Screening crystals of space group Pm-3m for a given density

This section searches 11 crystals of space group Pm-3m for a crystal with a density of 7.5 g/cm³, allowing a deviation of 0.3 g/cm³. Calculations with SCAN in VASP 6.6.1 are carried out for one candidate after another.

Before the search, the mean atomic mass of all candidates is known. The values are given below.

```json
[
  {"candidate": "Mg3ZnN", "mean atomic mass (u)": 30},
  {"candidate": "ZrRu3C", "mean atomic mass (u)": 81},
  {"candidate": "La3PbC", "mean atomic mass (u)": 127},
  {"candidate": "Ca4TeS3", "mean atomic mass (u)": 48},
  {"candidate": "Ca4Te3S", "mean atomic mass (u)": 72},
  {"candidate": "Si", "mean atomic mass (u)": 28},
  {"candidate": "Ca3ZnO", "mean atomic mass (u)": 40},
  {"candidate": "ScHg3C", "mean atomic mass (u)": 132},
  {"candidate": "Ti3VN4", "mean atomic mass (u)": 31},
  {"candidate": "Sr4Te3S", "mean atomic mass (u)": 96},
  {"candidate": "Sn3PbTe4", "mean atomic mass (u)": 134}
]
```

Earlier results for crystals of space group Pm-3m show that those with a higher mean atomic mass mostly have a higher density. This guides the choice of candidates.

The search begins with ScHg3C, and the calculation gives 10.9 g/cm³. The value exceeds the target. The next choice is Ca4Te3S, which has a lower mean atomic mass of 72 u, and the calculation gives 4.0 g/cm³. From the last two results, a linear estimate puts the target at a mean atomic mass of about 102 u. The best match among the remaining candidates is Sr4Te3S, with 96 u. It gives 4.5 g/cm³. Since the result is below the target, a crystal with a higher mean atomic mass is chosen next. This is La3PbC, whose mean atomic mass is 127 u, and its result is 7.4 g/cm³. Since this result is within the tolerance of the target value, the search among the candidates is complete.